Tuning the volume per atom of GaIn3Se4 (P3m1) through the strain along [11-20] under uniaxial stress

This search targets a volume per atom of 28.34 Å³ (within 0.02 Å³) for GaIn3Se4 (P3m1) by varying the strain along [11-20] under uniaxial stress. All runs use PBE+D3(BJ) in VASP 6.6.1. I could only run calculations at -1, 0, +1 and +2 %, so the answer is restricted to these settings.

I start at 0 % and obtain 28.21 Å³. At this point my result was too low. It is known that stretching a crystal usually gives it more volume, so the next setting I chose was +2 %, and it yielded 28.49 Å³. A straight line through the last two runs reaches the target at about +0.9 %. The nearest available setting is +1 %, which gives 28.35 Å³. This matches the target of 28.34 Å³ within the tolerance, so I stopped the search after three runs.